# A wanted mean nearest-neighbour distance for Y2Sc5N7 (R-3m), reached by changing the biaxial strain in the (0001) plane

Search over biaxial strain in the (0001) plane for Y2Sc5N7 (R-3m). Target mean nearest-neighbour distance: 2.3024 Å within 0.0020 Å. Each run is a PET-MAD-S 1.6 calculation in UPET. The available settings are 0, +1, +2 and +3 %. No others can be run.

First setting 0 %. The value comes out as 2.2897 Å.

The value so far is too low. It is known that stretching a crystal usually moves its atoms apart. So the next setting is +1 %. It gives 2.3025 Å. +1 % gives 2.3025 Å, which meets the target. Two runs were needed.